The task was to identify which of 9 crystals that contain lutetium has a formation energy of -3.48 eV/atom within 0.10 eV/atom. The formation energy was computed successively for individual candidates with PBE in GPAW.

The candidates and their previously known mean atomic mass are as follows.

| candidate | mean atomic mass (u) |
|---|---|
| LuScO3 (P3m1) | 53.6 |
| LuMgZn2 (Heusler) | 82.5 |
| LuYIr6C4 (P6/mmm) | 122.1 |
| LuYSi2O7 (C2) | 39.3 |
| LuYBiSb (R3m) | 148.7 |
| Lu2O3 (Ia-3) | 79.6 |
| CsRbLu2Se4 (C2/m) | 110.5 |
| LuInAu2 (Heusler) | 170.9 |
| LuRe2SiC (Cmcm) | 117.5 |

Among crystals that contain lutetium, a higher mean atomic mass has mostly been found together with a higher formation energy in earlier results, and the selection of candidates was guided accordingly.

The search started with CsRbLu2Se4, whose formation energy comes out as -1.67 eV/atom.

With the value above the target, the search moved to LuScO3, a crystal with a lower mean atomic mass (53.6 u), which gives -3.40 eV/atom.

With the tolerance met, this crystal is identified as the one sought.